### Finding the share of Te replaced by Se that gives CdTe (zinc blende) the wanted Poisson's ratio

The question here is at which share of Te replaced by Se the Poisson's ratio of CdTe (zinc blende) reaches 0.3621, within 0.0003. We answer it with PET-OMAD-S calculations in UPET 0.3.1. Runs can only be done at the following settings: 0, 25, 50, 75 and 100 %.

The first run, at 0 %, gives 0.3495. With the first run at one end of the range and its value too low, the remaining choices all lie on one side. Running 25 % gives 0.3613. The step helped but did not get us there, so we push on to 50 %, which gives 0.3620. This falls inside the tolerance, so the search is finished.

Below is the complete run log for this search, in the order the runs were made.

| share replaced (%) | Poisson's ratio |
|---|---|
| 0 | 0.3495 |
| 25 | 0.3613 |
| 50 | 0.3620 |